At which biaxial strain in the (001) plane does the minimum direct gap of SnO2 (P4_2/mnm) come to 2.17 eV, within 0.02 eV? Calculations with HSE06@PBE, performed in GPAW 26.7.0, are used to answer this. Structural relaxation was carried out in advance with PBE, not with the method used for the values reported here. Calculations are available only at the following settings: -2, -1, 0, +1 and +2 %.

The first run, at 0 %, gives 2.35 eV. The result lies above the target. To establish the direction, a second run is carried out at -1 %, which yields 2.45 eV.

A linear estimate from the last two runs places the target near +1.8 %. The run is therefore made at +2 %, the closest available setting, and gives 2.17 eV. This meets the tolerance, and the search is complete after three runs.